The question in this section is which of 10 crystals that contain selenium has a minimum direct gap of 0.293 eV, to within 0.060 eV. The minimum direct gap was calculated one candidate at a time with rev-vdW-DF2 in Quantum ESPRESSO 7.5.

Earlier calculations give the volume per atom for every candidate, as shown in the following table.

```
candidate           volume per atom (Å³)
Mo4TeSe7 (Cm)                     21.208
Ga3SbTe4Se2 (Pm)                  28.171
TiSn3Se5S3 (P3m1)                 24.195
Pb2SeS (P4/mmm)                   27.938
WMoTe3Se (P-3m1)                  24.317
Mg4Se3S (Pm-3m)                   19.712
Mo3TeSe5 (Cm)                     21.459
PtSnSe3S (C2/m)                   22.897
BeSe (zinc blende)                17.214
ScSbSe3 (R3m)                     25.506
```

Previous results indicate that, for crystals that contain selenium, those with a larger volume per atom tend to have a smaller minimum direct gap. I used this to select the candidates. For the first candidate, PtSnSe3S, the minimum direct gap is 0.763 eV. Since the result is too high, I moved to WMoTe3Se, whose volume per atom is larger at 24.317 Å³, and this gives 0.882 eV. The result for WMoTe3Se moved away from the target, against the rule of thumb, so the volume per atom is clearly not all that matters. The search continues below. Since the result is too high, I moved to ScSbSe3, whose volume per atom is larger at 25.506 Å³, and this gives 0.866 eV. The value is above the target, so the next candidate has a larger volume per atom. This is Pb2SeS (27.938 Å³), which gives 0.262 eV. Since this is within the tolerance, the search ended here with the crystal that was being looked for, having needed four runs.